Which of these 9 crystals that contain cadmium has a minimum direct gap of 2.478 eV, within 0.080 eV? The minimum direct gap is calculated for one candidate at a time with SCAN+rVV10 in VASP 6.6.1. Relaxation of the structures was done separately, with HSE06.

The candidates and their known mean atomic mass are as follows.

```
candidate     structure  mean atomic mass (u)
CdPb5S6            C2/m                   112
GaCd2AuS4         I-42m                    77
CdSn5S6            C2/m                    75
ZnCdCu4Sn2S8         C2                    58
GaCd2CuS4         I-42m                    61
CdSiN2           Pna2_1                    42
GaCd2AgS4         I-42m                    66
Mg5CdS6            C2/m                    36
MgZn2CdS4         I-42m                    49
```

In earlier results for crystals that contain cadmium, the minimum direct gap was mostly smaller where the mean atomic mass was higher. This helps decide which candidate to try. For GaCd2CuS4, the first candidate, the calculation gives 0.869 eV. Since the result is too low, we turn to Mg5CdS6, which has a lower mean atomic mass (36 u). It gives 2.588 eV. Drawing a straight line through the last two results, the target should lie near a mean atomic mass of 38 u. The closest remaining candidate is CdSiN2 (42 u), which gave 2.508 eV. This is the one. No further candidates are needed.